# Selecting crystals that contain potassium by formation energy

The formation energy of 11 crystals that contain potassium is calculated one by one with SevenNet-0 in SevenNet 0.13.0 until one comes to −2.88 eV/atom within 0.10 eV/atom.

Earlier calculations give the volume per atom of each candidate, listed below.

```
candidate,structure,volume per atom (Å³)
K3TaNb2O9,P4mm,13.477
Rb3K3Cu2O2,P-4m2,33.399
K5NaTe3,P-62m,43.703
K2SeO,P-6m2,28.122
K2PbO3,Cmcm,19.754
KNaCl2,P4/mmm,28.346
KYTi2O6,Amm2,12.148
KScZr2O6,Amm2,14.620
KP2,cubic Laves,19.139
RbKHfCl6,F-43m,30.386
KSrZr2O6,P4/mmm,14.986
```

In earlier results for crystals that contain potassium, those whose volume per atom is larger mostly have a higher formation energy. The selection follows this rule, restricted to crystals that contain potassium. The first candidate is KScZr2O6, with a formation energy of −3.02 eV/atom. The next candidate, KP2, has a larger volume per atom of 19.139 Å³ and gives 0.05 eV/atom. The last two results, joined by a straight line, point to a volume per atom of about 14.826 Å³. Of the remaining crystals, KSrZr2O6 (14.986 Å³) is nearest, with −2.83 eV/atom. This crystal is the one that was looked for. No further candidates are checked.